Among 14 crystals that contain chromium, which one has a density of 6.693 g/cm³, to within 0.200 g/cm³? Candidates are calculated one after the other with r2SCAN in VASP 6.6.1. The known values of mean atomic mass for the candidates are given below.

| candidate | mean atomic mass (u) |
|---|---|
| CrSO6 (P4/mmm) | 22.51 |
| CrB3 (R-3m) | 21.11 |
| CrAgO2 (R-3m) | 47.97 |
| ZnCr2S4 (spinel) | 42.52 |
| CrMoCN (P-6m2) | 43.49 |
| TaCrN2 (Imm2) | 65.24 |
| Ti5V3Cr16 (P-43m) | 51.00 |
| ZrCr2 (P6_3/mmc) | 65.07 |
| CrGeO3 (R-3) | 34.52 |
| NbCr2 (cubic Laves) | 65.63 |
| CrRu2Si (Heusler) | 70.56 |
| Cr4BC (I422) | 38.47 |
| CrMoO6 (P4/mmm) | 30.49 |
| HfNb2CrC4 (R3m) | 58.04 |

The selection of candidates is guided by earlier results for crystals that contain chromium, in which a higher mean atomic mass mostly goes with a higher density.

The first calculation is carried out for CrMoO6 and yields a density of 3.981 g/cm³. Being below the target, this result points to a crystal with a higher mean atomic mass. Ti5V3Cr16, whose mean atomic mass is 51.00 u, gives 6.615 g/cm³. The value agrees with the target of 6.693 g/cm³ within the tolerance, so this crystal is the one being looked for.